**Which of the crystals of space group C2/m that contain oxygen has the wanted band gap**

Which of 8 crystals of space group C2/m that contain oxygen has a band gap of 2.00 eV, within 0.10 eV? We calculate the band gap with PBE+D3(BJ) in CP2K, one candidate at a time. A relaxation with PBEsol precedes these calculations and supplies the structures.

The table below lists the mean atomic mass of each candidate, which is already known:

| candidate | mean atomic mass (u) |
|---|---|
| Zn2Al2GaInO8 | 35.52 |
| Ga2O3 | 37.49 |
| In2Ge2O7 | 44.26 |
| TlCu7O4 | 59.43 |
| Al2O3 | 20.39 |
| AlGaO3 | 28.94 |
| Mg3ZnO4 | 25.29 |
| Mg2P2O7 | 20.23 |

The choice follows a trend from earlier results for crystals of space group C2/m that contain oxygen: those with a higher mean atomic mass mostly have a smaller band gap. Starting with AlGaO3, we find a band gap of 3.38 eV. A higher mean atomic mass should bring the value down, so we try Ga2O3 (37.49 u) and find 2.25 eV. The result lies above the target. We therefore turn to In2Ge2O7, whose mean atomic mass of 44.26 u is higher, and obtain 1.99 eV. This value meets the target of 2.00 eV, so the search has found its crystal.